Search over pressure for a target density in SnSiO4 (Pmmm)

The objective was a density of 5.64 g/cm³ (tolerance 0.03 g/cm³) for SnSiO4 (Pmmm), adjusted through the pressure. Runs were done in UPET with PET-OMat-S. No runs could be made outside the settings 0, 5, 10 and 20 GPa.

Run one was done at 10 GPa and gave 5.85 g/cm³. The last result was too high. The next setting, 0 GPa, was chosen on the side indicated by the fact that pressure raises the density. It gave 5.59 g/cm³. The runs at 0 GPa and 10 GPa fell on either side of the target. The intermediate setting 5 GPa gave 5.72 g/cm³. Although 5.64 g/cm³ fell between the results for 0 GPa and 5 GPa, neither was within the tolerance, and these two settings were adjacent. The closest run was 0 GPa, which gave 5.59 g/cm³. By linear interpolation, the target corresponded to about 1.9 GPa.